We ask at which biaxial strain in the (001) plane the volume per atom of MgSc2V2Cd (Cmmm) reaches 19.98 Å³, within 0.03 Å³, and answer this with MACE-MPA-0 calculations in MACE 0.3.16. It should be kept in mind that the calculations were restricted to 0, +0.8, +1.6 and +2.4 %.

Starting at +0.8 %, the result is 19.76 Å³.

The current value is too low, and the physics offers a clear guide here: stretching a crystal usually gives it more volume. Following this, the search turns to +1.6 %, where the value is 19.91 Å³.

That moved toward the target without reaching it. Continuing in the same direction to +2.4 % gives 20.04 Å³.

It is not possible to reach 19.98 Å³ within the tolerance with the available settings. The two neighbouring settings +1.6 % and +2.4 % give results on either side of it, the closer being +2.4 % at 20.04 Å³. Taking a straight line between them, the target would correspond to about +2.03 %.